## Search among crystals of space group I-4m2 for a target density

For 12 crystals of space group I-4m2, the question is which one has a density of 3.8 g/cm³ within 0.1 g/cm³. Runs use PBE with GPAW 26.7.0, one crystal at a time.

Each candidate with its known mean atomic mass:

```
candidate   mean atomic mass (u)
Al2GaN3                       28
Al2GaSb2As                    74
LaSiGe                        80
TiMoC                         52
AlGa2AsP2                     51
RbGa3                         74
Al2GaAs3                      58
Al2GaP3                       36
RbMnTe2                       99
MnPdSb                        94
MnSe                          67
NbSi2BiO8                     41
```

In earlier results for crystals of space group I-4m2, those whose mean atomic mass is higher mostly have a higher density. The selection follows this rule, restricted to crystals of space group I-4m2.

LaSiGe comes first and gives 5.7 g/cm³. Above target, so a lower mean atomic mass is needed. AlGa2AsP2, at 51 u, gives 3.8 g/cm³. The search stops here, since this crystal meets the target. Total: two runs.